# Screening of crystals that contain niobium for a given density of states near the Fermi level

Candidates are taken from 11 crystals that contain niobium and calculated one by one with Elk at the PBEsol level, until one has a density of states near the Fermi level within 0.020 states/eV per atom of 0.715 states/eV per atom. Structure relaxation was carried out with r2SCAN prior to the calculations reported here.

Each candidate is listed with its known mean atomic mass.

| candidate | structure | mean atomic mass (u) |
|---|---|---|
| Nb3Au | Cmmm | 118.92 |
| NbMo3 | Cmmm | 95.19 |
| NbC | rock salt | 52.46 |
| HfNbB4 | P6/mmm | 52.44 |
| NbMoN2 | P-3m1 | 54.22 |
| NbRh3 | Cu3Au type | 100.41 |
| Ti3NbSi4 | Pmmm | 43.61 |
| TaNbRu2 | P4/mmm | 119.00 |
| Nb2CuRu | P4/mmm | 87.61 |
| TaNb3C2N2 | Pmm2 | 63.96 |
| Nb3AlCu2 | P4/mmm | 72.13 |

For crystals that contain niobium, earlier results indicate that the density of states near the Fermi level is mostly higher where the mean atomic mass is higher. Candidates are selected accordingly. TaNbRu2 is calculated first. Result: 0.891 states/eV per atom. Above target. A candidate with a lower mean atomic mass is taken: NbMo3, mean atomic mass = 95.19 u, giving 0.507 states/eV per atom. Linear estimate from the last two results: mean atomic mass ≈ 108.09 u. Nearest remaining candidate: NbRh3 (100.41 u), result 0.566 states/eV per atom. A straight line through the last two results puts the target at a mean atomic mass of about 113.59 u. Of the candidates left, Nb3Au comes nearest, at 118.92 u, and it gives 0.721 states/eV per atom. This crystal is the one that was looked for.